Locating the biaxial strain in the (0001) plane at which Li2TaNbO6 (R3) attains a required in-plane stress

At which biaxial strain in the (0001) plane does the in-plane stress of Li2TaNbO6 (R3) come to 1.973 GPa within 0.400 GPa? This was determined from a series of LDA calculations performed with VASP 6.6.1. Runs are available at -1.6, -0.8, +0.8 and +1.6 % and at no other settings.

Starting at −0.8 %, we obtain −1.956 GPa. Because more stretching needs more tensile stress, a result that is too low points towards +0.8 %. The calculation at that setting gives 1.940 GPa. This meets the target within the tolerance, and the search is therefore complete.